Search among 13 crystals that contain gallium for a width of the top valence band of 0.52 eV within 0.07 eV, calculating one candidate at a time with PBEsol in the unnamed code.

Earlier calculations give the shortest interatomic distance of each candidate:

\begin{tabular}{lrr}
\hline
candidate & structure & shortest distance (Å) \\
\hline
AgGaS2 & chalcopyrite & 2.29 \\
GaAgSe2 & chalcopyrite & 2.43 \\
Zn3InGaO6 & R3m & 1.90 \\
GaAs & Pm-3n & 2.47 \\
Ga2O3 & C2/m & 1.84 \\
Ga2O3 & R-3m & 1.88 \\
Ga2O3 & Cmcm & 1.95 \\
GaS & P6\_3/mmc & 2.31 \\
GaSe & P6\_3/mmc & 2.41 \\
CdGa2Se4 & I-4 & 2.42 \\
InGaZnO4 & R3m & 1.91 \\
Ga2S3 & Cc & 2.21 \\
GaN & rock salt & 2.11 \\
\hline
\end{tabular}

In earlier results for crystals that contain gallium, the width of the top valence band is mostly larger when the shortest interatomic distance is larger. This is used to pick candidates.

Run 1 is Ga2S3, with width of the top valence band at 0.72 eV. To bring the result down, GaN was tried, having a smaller shortest interatomic distance of 2.11 Å. It gives 4.70 eV. Against the rule of thumb, GaN lies further from the target. Shortest interatomic distance is not the whole story. Continuing. To bring the result down, Ga2O3 (R-3m) was tried, having a smaller shortest interatomic distance of 1.88 Å. It gives 0.57 eV. This is the crystal sought, found after three runs.